For KZnF3 (cubic perovskite), we search for the strain along [001] under uniaxial stress that gives a volume per atom of 13.97 Å³ within 0.01 Å³, using PBE in VASP 6.6.1. The data set contains runs at -2.4, -1.6, -0.8 and 0 % only.

At 0 %, the first calculation yields 14.11 Å³.

The current value is too high, and stretching a crystal usually gives it more volume. The search therefore continues with -1.6 %, where it finds 14.02 Å³.

From a linear estimate through the last two points, the target lies near -2.49 %. We take -2.4 %, the nearest setting, and get 13.97 Å³.

The result is close enough to the target, and no further run is needed.